This search goes through 14 crystals of four elements until one reaches a band gap of 2.39 eV within 0.20 eV. Calculations use TPSS in Quantum ESPRESSO, one candidate at a time. All calculations start from structures relaxed with r2SCAN. The candidates and their known mean atomic masses are listed here.

| candidate | structure | mean atomic mass (u) |
|---|---|---|
| LaScAl2O6 | P4/mmm | 33 |
| LaZrNO2 | Pmma | 55 |
| ZrHfTi2Si8 | Cm | 49 |
| Ba2YNbO6 | Fm-3m | 55 |
| Ba2CaB2O6 | R-3m | 39 |
| ZnCd2HgS4 | P3m1 | 77 |
| HfTaMoC3 | P-3m1 | 82 |
| SrMgC2O6 | Pmc2_1 | 23 |
| Ba2TaIrO6 | P4/mmm | 74 |
| ZrNb5CN5 | P3m1 | 53 |
| LaYSc2O6 | Cm | 41 |
| TaNbCr2C2 | P3m1 | 67 |
| Ti3Al2Mo3C4 | P-3m1 | 44 |
| ZrTi2MoC4 | C2/m | 41 |

The choice of candidate follows a trend seen in earlier results for crystals of four elements: a higher mean atomic mass mostly comes with a smaller band gap.

The first candidate is ZrHfTi2Si8, with a band gap of 0.00 eV. The result is below the target. We move to a lower mean atomic mass and try SrMgC2O6 (23 u), which gives 4.63 eV. Since the value is too high, we choose Ti3Al2Mo3C4, whose mean atomic mass is higher at 44 u. The result is 0.00 eV. A straight line through the last two results puts the target at a mean atomic mass of about 33 u. Of the remaining candidates, LaScAl2O6 comes nearest (33 u) and gives 2.18 eV. Status: no hit. The results collected so far and the search rule narrow the mean atomic mass of the wanted crystal to between 23 u and 33 u. None of the candidates not yet run lies inside this window. The closest value was 2.18 eV, for LaScAl2O6.